We look for a crystal with a minimum direct gap of 0.9 eV within 0.1 eV among 11 crystals that contain tin. Each candidate gets its own HSE06@PBE calculation in GPAW. We take the crystal structures from an earlier relaxation with rev-vdW-DF2.

The table below lists the known mean atomic mass of each candidate.

| candidate | structure | mean atomic mass (u) |
|---|---|---|
| BaSn2PbF8 | C2/m | 61 |
| GeSnTe2 | P2_1/m | 112 |
| MoSnO5 | P2_1/m | 42 |
| GeSnPCl | Pmn2_1 | 64 |
| MgSnSe2 | P4mm | 75 |
| CdSn3S4 | C2/m | 75 |
| CaSn3O4 | Cm | 58 |
| Ge3SnTe2Se2 | Pm | 94 |
| ZnSn7S8 | Cm | 72 |
| SiSnTe2F2 | Pmn2_1 | 73 |
| ZnSn7O8 | Cm | 64 |

We let earlier results guide the choice: for crystals that contain tin, the minimum direct gap is mostly smaller where the mean atomic mass is higher. We start with ZnSn7S8, which gives 1.2 eV. That is too high, so we take a crystal with a higher mean atomic mass: MgSnSe2, with 75 u. It gives 1.3 eV. This result for MgSnSe2 departs from the target despite its mean atomic mass, so the rule of thumb has limits. The search goes on. We need a higher mean atomic mass and take Ge3SnTe2Se2, with 94 u. It returns 0.9 eV. That matches the target 0.9 eV within the tolerance, and the search stops at this crystal after three runs.